The aim was to find which of 10 crystals that contain oxygen has a minimum direct gap of 1.63 eV, within 0.10 eV. Candidates were calculated one after another using r2SCAN in the unnamed code. The formation energy of each candidate is known from earlier calculations and is listed below.

```
candidate            formation energy (eV/atom)
Cd2SnO4 (Pbam)                           −1.549
NbTlO4 (P2/c)                            −2.040
BaSc2SnO6 (R32)                          −2.898
Ba2SrHf3O9 (P4/mmm)                      −3.641
TaPb2BiO6 (I4/m)                         −1.853
LuTaO4 (Cmc2_1)                          −3.421
Sn2Sb2O7 (Fd-3m)                         −1.451
CaTi2PbO6 (P4/mmm)                       −2.954
ZrSiO4 (P2_1/c)                          −3.135
BaSrGe2O6 (Fm-3m)                        −2.360
```

Among crystals that contain oxygen, a higher formation energy mostly goes with a smaller minimum direct gap, according to earlier results. We use this to guide the search.

We started with LuTaO4, which gave 4.35 eV. With the result above the target, we turned to TaPb2BiO6, whose formation energy of −1.853 eV/atom is higher. It yielded 2.21 eV. The last result exceeded the target. We therefore moved to a higher formation energy and calculated Cd2SnO4 (−1.549 eV/atom), obtaining 1.15 eV. The search ended without a match. Given the results so far and the rule that guided the search, the wanted crystal should have a formation energy between −1.853 eV/atom and −1.549 eV/atom. None of the untried candidates falls within this interval. The closest result was that of Cd2SnO4, at 1.15 eV.